A target minimum direct gap among crystals of three elements

I wanted one of 11 crystals of three elements with a minimum direct gap of 3.94 eV, within 0.10 eV. The candidates were calculated one by one with r2SCAN in the unnamed plane-wave code. For the geometries, I used structures that had already been relaxed with PBE, a different method. Known mean atomic mass for all candidates:

```
candidate,structure,mean atomic mass (u)
LiNbO3,R3c,30
Zr3Si3N8,Imm2,34
Si3GeO8,Pmm2,24
LaTaO4,P-4m2,64
ZnSnO3,C2/m,46
ZnRh2O4,spinel,48
SiSnC2,P6_3mc,43
Zr3TiO8,I4/mmm,37
BiSbSe3,Pnma,114
Sc2Ge2Te5,Cm,97
HfSi2N4,Cc,42
```

Looking at earlier results for crystals of three elements, those with a higher mean atomic mass tend to have a smaller minimum direct gap. I used that to pick candidates. I started with Sc2Ge2Te5, which gives 1.30 eV. The value falls short, so the search moves to a lower mean atomic mass. Si3GeO8, with 24 u, comes out at 4.35 eV. A straight-line fit to the last two points suggests a mean atomic mass of about 34 u. That makes Zr3Si3N8 (34 u) the best remaining pick, and it comes out at 1.64 eV. A straight line through the last two results puts the target at a mean atomic mass of about 26 u. Of the candidates left, LiNbO3 is closest (30 u), and it gives 4.00 eV. This one meets the target of 3.94 eV, so the search ends here after four runs.